The task: among 11 crystals that contain gallium, find one with a band gap of 1.7 eV, within 0.1 eV. Each candidate is calculated in turn with PBE+D3 in Quantum ESPRESSO. Each crystal structure was first relaxed with PBEsol, then used in these calculations. Each candidate comes with a known mean atomic mass:

| candidate | structure | mean atomic mass (u) |
|---|---|---|
| K2GaAgF6 | Fm-3m | 36.98 |
| Ga2CuSiN4 | P-6m2 | 35.89 |
| Ga2HgS4 | Ama2 | 66.90 |
| Ga3InSb3As | P3m1 | 95.52 |
| AlGaIn2N4 | Cm | 47.80 |
| GaInO3 | R32 | 46.51 |
| GaP | wurtzite | 50.35 |
| GaInAs2 | P-4m2 | 83.60 |
| Al2Ga2InSb5 | Imm2 | 91.70 |
| Ga3As2N | I-4m2 | 62.17 |
| RbGaH4 | I-4m2 | 26.54 |

For crystals that contain gallium, earlier results help. When the mean atomic mass is higher, the band gap is mostly smaller. The choice follows this trend.

1. The first candidate is RbGaH4. Its band gap comes out at 3.9 eV.
2. Above target, so the search turns to a higher mean atomic mass. Ga2HgS4 has 66.90 u and gives 0.7 eV.
3. Draw a straight line through the last two results. It reaches the target near a mean atomic mass of 54.29 u. The closest remaining candidate is GaP (50.35 u), which gives 1.4 eV.
4. The linear estimate is a mean atomic mass of about 43.26 u. Nearest among the rest is GaInO3, with 46.51 u. Its result is 1.7 eV.

That is close enough to 1.7 eV. The search ends after four runs.